This search goes through 11 crystals that contain tantalum to find a formation energy of 0.16 eV/atom within 0.03 eV/atom. The calculations use PET-OMat-S in UPET 0.3.1, one candidate at a time.

Previous calculations give the volume per atom of all candidates. They are shown in the following table.

```
candidate	structure	volume per atom (Å³)
TiTa3Si2	Fmm2	16.0
Ta2NbCrP4	Pmn2_1	15.2
HfTaCN	P4/mmm	11.5
TaNb3C4	Pm-3m	11.4
Hf4Ta3VSi8	Pmm2	16.7
Ta2NbV2C5	Immm	10.5
TiTa3Co8	P3m1	12.5
Ta2ZnSn	Pmmm	18.2
TaW7	P-4m2	16.7
TaVSe5	I4mm	38.0
Ti2TaGe3	P2/c	16.9
```

Earlier results for crystals that contain tantalum show that those with a larger volume per atom mostly have a higher formation energy. This guides the choice among the candidates.

Candidate 1 is TaNb3C4. Its formation energy is −0.55 eV/atom. The value lies below the target. The next choice is Ta2ZnSn, with a larger volume per atom of 18.2 Å³. It gives 0.14 eV/atom. This value is within the tolerance. The search ends with this crystal, after two runs.